Using VASP 6.6.1 with PBE, the search determines the share of Co replaced by Ni at which the lattice parameter a of Ti3Co3Si2Ge (P-6) equals 6.0953 Å, within a tolerance of 0.0040 Å. No runs can be made between the listed settings, which are 0, 33.3, 66.7 and 100 %.

At 33.3 %, the starting point, the result is 6.1274 Å.
As the result is too high and the direction of change is not yet known, the workflow tries 0 % next and obtains 6.0949 Å.
This result lies within the tolerance around the target of 6.0953 Å, so the search stops here after two runs.
An interpolation between the calculated points places the exact value of 6.0953 Å at about 0.4 %.